Among 11 crystals of space group Pmm2, a formation energy of -1.47 eV/atom (tolerance 0.06 eV/atom) is sought. Each candidate is calculated in turn with SCAN using VASP.

Candidates and their mean nearest-neighbour distance, from prior calculations:

| candidate | mean nearest-neighbour distance (Å) |
|---|---|
| TiVN2 | 2.08 |
| TiMoSi2 | 2.60 |
| HfPbBi2O6 | 2.13 |
| Ge2SeS | 2.57 |
| ZrPbBi2O6 | 2.14 |
| KLuZr2O6 | 2.09 |
| ZrTiTa2N4 | 2.18 |
| GeSn2C | 2.25 |
| ZrMoSi2 | 2.63 |
| HfMoSi2 | 2.64 |
| TaNbCN | 2.22 |

Earlier results for crystals of space group Pmm2 show that those with a larger mean nearest-neighbour distance mostly have a higher formation energy. This guides the choice.

1. The first candidate is ZrMoSi2, with a calculated formation energy of -0.31 eV/atom.
2. The result exceeds the target. Next is a crystal with a smaller mean nearest-neighbour distance, TaNbCN (2.22 Å), which gives -0.76 eV/atom.
3. This is too high, so the next candidate has a smaller mean nearest-neighbour distance: TiVN2, with 2.08 Å. It gives -1.45 eV/atom.

It matches the target of -1.47 eV/atom. Search complete after three runs.